Target: a substitution energy of 2.6 eV, within 0.1 eV, for one of 13 tin-doped crystals. Calculations are done one at a time with PET-MAD-S 1.6 in UPET 0.3.1.

Listed here: change in volume per atom for every candidate, taken from earlier calculations.

```
candidate	crystal structure	defect	change in volume (%)
IrO2	P4_2/mnm	Sn-doped, cell of 24 atoms	1.72
BiAsSe	Pnma	Sn-doped, cell of 24 atoms	0.69
AlP	NiAs type	Sn-doped, cell of 72 atoms	0.84
Pb2Bi2Te5	Cm	Sn-doped, cell of 36 atoms	-0.45
In7Pd3	Im-3m	Sn-doped, cell of 40 atoms	0.07
Al2Ga2SiO8	C2/m	Sn-doped, cell of 26 atoms	2.61
V2AlC	P6_3/mmc	Sn-doped, cell of 32 atoms	1.62
Sc2InN3	P-3m1	Sn-doped, cell of 48 atoms	-0.09
CoSi	P2_13	Sn-doped, cell of 32 atoms	3.13
AlGa2As3	Imm2	Sn-doped, +0.75% biaxial strain in the (001) plane, cell of 30 atoms	1.12
AlGa2AsN2	P3m1	Sn-doped, cell of 24 atoms	4.26
AlGa2In2As5	R3m	Sn-doped, cell of 30 atoms	0.27
GaInN2	Cm	Sn-doped, cell of 36 atoms	1.57
```

Among tin-doped crystals, a larger change in volume per atom mostly goes with a higher substitution energy, according to earlier results. The choice follows this.

Starting with Sn-doped Pb2Bi2Te5, the substitution energy comes out at 0.0 eV. To bring the value up, Sn-doped IrO2 is chosen (change in volume per atom 1.72 %, larger). Result: -1.7 eV. Sn-doped IrO2 does not fit the trend and moves the value away from the target. The change in volume per atom cannot be the whole story. To bring the value up, Sn-doped CoSi is chosen (change in volume per atom 3.13 %, larger). Result: 2.6 eV. It meets the target of 2.6 eV. This is the crystal sought.